# Ga2In2AsP3 (R3m): locating the strain along [0001] under uniaxial stress that yields a chosen band gap

The question is at which strain along [0001] under uniaxial stress the band gap of Ga2In2AsP3 (R3m) reaches 0.54 eV, within 0.01 eV. Calculations with r2SCAN in VASP 6.6.1 are used to answer it. No settings other than 0, +1, +2 and +3 % could be computed in this series.

The series began at 0 %, with a result of 0.62 eV. Because the first run was made at the extreme setting and its result was too high, the search can proceed in one direction only. The run at +2 % followed and gave 0.47 eV. According to a linear estimate based on the last two runs, the target lies at about +1.1 %. The nearest possible setting is +1 %, and it gave 0.54 eV. This result falls within the accepted tolerance around the target of 0.54 eV. No further setting was tested.

All runs mentioned so far are summarised below, in the order they were made.

```
strain (%)  band gap (eV)
0                    0.62
2                    0.47
1                    0.54
```